We want the biaxial strain in the (001) plane at which ZrNiSn (half-Heusler) has a density of 7.992 g/cm³, with a tolerance of 0.020 g/cm³. Each run is an LDA calculation in CP2K 2026.2. The available settings are -2, -1, 0, +1 and +2 %. Values between them cannot be run.

We start at 0 %. The result is 8.236 g/cm³.

At this point the result is too high. It is known that stretching a crystal usually lowers its density. Applying this, the next setting is +1 %, and the run gives 8.118 g/cm³.

A straight line through the last two runs reaches the target at about +2.1 %. The nearest available setting is +2 %, and it gives 8.000 g/cm³.

This is within the tolerance, so the search ends.